Finding the biaxial strain in the (0001) plane that gives MgSc7 (P-6m2) a target in-plane stress

We look for the biaxial strain in the (0001) plane at which MgSc7 (P-6m2) has an in-plane stress of 1.35 GPa, within 0.30 GPa, using LDA calculations in VASP 6.6.1. Calculations are available only at the following settings: -2.4, -1.2, +1.2 and +2.4 %.

The search begins at -1.2 %, with a result of -1.49 GPa. So far the result is too low. It is known that more stretching needs more tensile stress. The search therefore continues with +2.4 % and obtains 2.80 GPa. From the last two runs, a linear estimate gives about +1.2 %. The closest available setting, +1.2 %, yields 1.43 GPa. The search is complete, since the result now meets the target of 1.35 GPa within the tolerance. It used three runs.